We want the biaxial strain in the plane normal to [111] at which Ag (fcc) has a shortest interatomic distance of 2.843 Å. A deviation of up to 0.004 Å is acceptable. The calculations use r2SCAN in the unnamed code. Only the settings -2.5, -2.08, -1.25, -0.83, -0.42 and 0 % are open to us.

The starting point is 0 %. There the value is 2.902 Å. So far the value is too high. We know that stretching a crystal usually moves its atoms apart. The search therefore moves to -0.83 %. The result is 2.878 Å. The last two runs define a straight line. That line hits the target at roughly -2.04 %. The run at -2.08 %, the nearest setting, gives 2.842 Å. This falls within the tolerance. No further runs are needed.